This entry searches 14 crystals of three elements for a transverse speed of sound of 4.038 km/s within 0.100 km/s, calculating one candidate at a time by PBE in VASP 6.6.1.

From earlier calculations, the candidates have the volumes per atom shown here.

```
candidate         structure  volume per atom (Å³)
Al4SbP3                Amm2                  23.0
Al3InP4               P-43m                  22.1
Al4BiSb3              P-4m2                  31.0
Sr3CdF8               Pm-3m                  16.0
Ti2NCl                P-6m2                  12.5
AlGa2N3                P3m1                  11.4
CaLu2S4              spinel                  26.0
AlInO3                  R3c                  10.5
Al2SbP                 P3m1                  25.2
ScInO3                  R3c                  12.6
BaMg2As2              P-3m1                  27.5
ZnNi2Re                Pmmm                  12.6
YTiO3      cubic perovskite                  11.7
Cd4HgS5               I-4m2                  26.3
```

Earlier results for crystals of three elements show that those with a larger volume per atom mostly have a lower transverse speed of sound, and I use this to guide the choice.

1. I start with BaMg2As2 and obtain 2.855 km/s.
2. That is too low, so I turn to a crystal with a smaller volume per atom: Sr3CdF8, whose volume per atom is 16.0 Å³. It gives 2.436 km/s.
3. This goes against the rule: Sr3CdF8 lies further from the target than before. So volume per atom alone does not settle the matter, and I continue. To bring the value up I take AlInO3, whose volume per atom of 10.5 Å³ is smaller. It yields 3.974 km/s.

This crystal meets the target of 4.038 km/s, so the search ends here.